**Matching a prescribed band gap within a set of crystals that contain yttrium**

Which of 10 crystals that contain yttrium has a band gap of 3.808 eV, within 0.200 eV, is settled here by calculating the candidates one after another with PBEsol in SIESTA 5.4.2.

Listed in the following table is the mean nearest-neighbour distance of each candidate, as obtained in earlier calculations.

| candidate | structure | mean nearest-neighbour distance (Å) |
|---|---|---|
| YOs2 | P6_3/mmc | 2.76 |
| YCrGe3 | P6_3/mmc | 2.57 |
| YScAl2O6 | P-3m1 | 1.93 |
| YAl2BiO6 | I-42m | 1.99 |
| LaYTa2O8 | P2 | 1.99 |
| YGa2N3 | Cmcm | 2.04 |
| YRh3C | Pm-3m | 2.24 |
| YScAlGaN4 | P2/m | 2.09 |
| LuYIn6 | P4/mmm | 3.20 |
| Y2TaNbO8 | P1 | 2.03 |

Earlier results for crystals that contain yttrium show that those with a larger mean nearest-neighbour distance mostly have a smaller band gap. This guides the choice among the candidates.

The first candidate is LuYIn6, with a band gap of 0.000 eV. The result is too low, so the next candidate should have a smaller mean nearest-neighbour distance: YRh3C, at 2.24 Å, which gives 0.000 eV. Next comes YScAl2O6, chosen for its smaller mean nearest-neighbour distance of 1.93 Å because the last result was too low, and it yields 3.832 eV. With this result inside the tolerance, the search among crystals ends after three runs.